Among 11 crystals of space group C2/m, one is sought whose band gap is 0.51 eV, within 0.09 eV. Each candidate is calculated in turn, using WC in SIESTA 5.4.2.

Earlier calculations give the mean nearest-neighbour distance for every candidate. They are listed below.

```json
[
  {"candidate": "NbSb2", "mean nearest-neighbour distance (Å)": 2.8625},
  {"candidate": "Mg3HgF8", "mean nearest-neighbour distance (Å)": 2.0287},
  {"candidate": "Ni3Sb4", "mean nearest-neighbour distance (Å)": 2.5963},
  {"candidate": "CoNiAu2Sn4", "mean nearest-neighbour distance (Å)": 2.6038},
  {"candidate": "Mn3Hg2O8", "mean nearest-neighbour distance (Å)": 1.9342},
  {"candidate": "Mg2Mn3O8", "mean nearest-neighbour distance (Å)": 1.9031},
  {"candidate": "LuInO3", "mean nearest-neighbour distance (Å)": 2.1286},
  {"candidate": "Mn3Cd2O8", "mean nearest-neighbour distance (Å)": 1.9287},
  {"candidate": "Y2AlN3", "mean nearest-neighbour distance (Å)": 2.1958},
  {"candidate": "Mn3Zn2O8", "mean nearest-neighbour distance (Å)": 1.8889},
  {"candidate": "Ag3Mo5", "mean nearest-neighbour distance (Å)": 2.5945}
]
```

Earlier work on crystals of space group C2/m gives a rule. A larger mean nearest-neighbour distance mostly means a smaller band gap. The search follows this rule. The search starts with CoNiAu2Sn4. It gives 0.00 eV. The value is too low. So the search moves to a smaller mean nearest-neighbour distance. The next candidate is Ni3Sb4 (2.5963 Å), which gives 0.00 eV. This lies below the target. A crystal with a smaller mean nearest-neighbour distance is tried next: Ag3Mo5, at 2.5945 Å. The result is 0.00 eV. Since this is too low, Y2AlN3 is chosen next. Its mean nearest-neighbour distance, 2.1958 Å, is smaller. It gives 0.52 eV. This crystal fits. Four runs were made in all.